# Finding the right thickness of a film with (10-10) faces for the electron affinity of AlAs (wurtzite)

At what thickness of a film with (10-10) faces does the electron affinity of AlAs (wurtzite) reach 3.458 eV, within 0.002 eV? Calculations with HSE06@PBE in GPAW answer the question. A separate method, r2SCAN, was used to relax the structures first. The calculations could be run only at 3.5, 7, 10.5 and 14 Å.

The first run, at 3.5 Å, gives 2.847 eV.

Starting at one end of the range gave a value below the target. The search can now only go in one direction. It continues with 7 Å. The result there is 3.457 eV.

This meets the target closely enough, and the search ends.